Which of 12 crystals that contain chromium has a maximum zone-centre phonon frequency without LO shift of 327.7 cm⁻¹, within 20.0 cm⁻¹? The maximum zone-centre phonon frequency without LO shift is calculated with PET-OMat-S in UPET 0.3.1, one candidate at a time. Earlier calculations give the following values of bulk modulus for the candidates.

```
candidate  structure  bulk modulus (GPa)
Cr4MoAs4C       P3m1              164.65
Nb2Cr2C3      I4/mmm              225.04
CrPt5           Cmmm              219.82
ZrCrN2         P-3m1              216.40
K4CrCuS4        I222               25.51
CrCdTeSe         R3m               40.61
TaCrN2         P-6m2              265.89
YCr2BiO6          R3              147.71
TiCr3O6           R3              165.51
Cr5Co           Cmmm              193.62
TaCrN2           P-6              274.59
HfCrGa4         Pmmm               79.17
```

In previous results for crystals that contain chromium, the maximum zone-centre phonon frequency without LO shift is mostly higher when the bulk modulus is higher. That trend guides which candidate to try.

1. The first candidate is YCr2BiO6, with a maximum zone-centre phonon frequency without LO shift of 612.2 cm⁻¹.
2. That is above the target, so the next candidate has a lower bulk modulus: K4CrCuS4, at 25.51 GPa. It gives 325.2 cm⁻¹.

Since this lies within the tolerance, the search ends with this crystal.